Finding the pressure that gives Ti4CoIr7 (C2/m) a chosen volume per atom

For Ti4CoIr7 (C2/m), the pressure is sought at which the volume per atom comes to 14.9 Å³ (within 0.1 Å³). The runs use MACE-MPA-0 in MACE. Runs are possible only at the following settings: 0, 2.5, 5 and 10 GPa.

Starting at 0 GPa, the result is 15.5 Å³. 2.5 GPa is chosen next, because the value is too high and pressure lowers the volume per atom. It gives 15.3 Å³. The change was in the right direction but too small, so the next run is further on, at 5 GPa. It gives 15.2 Å³. By a straight line through the last two points, the target lies at about 12.5 GPa. 10 GPa is nearest and gives 14.9 Å³. That is within the tolerance. The search stops here, after four runs.